Our task is to find the pressure for which the lattice parameter a of ScAuGe (P6_3mc) comes to 4.21 Å, allowing a deviation of 0.01 Å. The calculations are done with r2SCAN in GPAW. The available settings are 0, 5, 10 and 15 GPa. Any answer therefore has to be one of these values.

A first run at 0 GPa returns 4.33 Å. The result so far is too high. Since pressure usually shortens the lattice parameters, the next setting should lie on the side that corrects this, so we ran 10 GPa, which gave 4.25 Å. A straight line through the last two runs reaches the target at about 15.0 GPa. The nearest available setting is 15 GPa, which gives 4.21 Å. This result meets the target within the tolerance, so we stopped the search at this point.